Matching a target electron affinity within films with (111) faces

The aim is to find which of 10 films with (111) faces has an electron affinity of 2.1 eV within 0.2 eV. Calculations with WC in SIESTA treat the candidates one after the other.

We list the band gap of all candidates, taken from earlier calculations, in the table below.

```
candidate   crystal structure                               film  band gap (eV)
Ag2O(111)               Pn-3m                              5.4 Å           0.69
Rb2S(111)                   –             9 Å, Rb at the surface           2.17
Si3F(111)                   –   10 Å, H-capped, F at the surface           0.83
Si(111)               diamond                    9.4 Å, H-capped           1.05
Si3Br(111)                  –  10 Å, H-capped, Br at the surface           0.79
SrF2(111)            fluorite                             10.0 Å           6.86
Si3Cl(111)                  –  10 Å, H-capped, Cl at the surface           0.86
Si3H(111)                   –   10 Å, H-capped, H at the surface           1.05
RbKS(111)                   –              9 Å, K at the surface           2.18
RbNaS(111)                  –             9 Å, Na at the surface           1.69
```

The choice of candidates follows a trend seen in earlier results for films with (111) faces. In these, a larger band gap usually comes with a smaller electron affinity.

The first candidate is Si3H(111), whose electron affinity comes out at 3.8 eV. A larger band gap should lower the result, so we calculate RbKS(111), with 2.18 eV, and find 0.7 eV. From a straight line through the two most recent results, the target corresponds to a band gap of about 1.67 eV. The closest remaining crystal is RbNaS(111) (1.69 eV), with a result of 2.0 eV. This crystal fulfils the criterion, which concludes the search.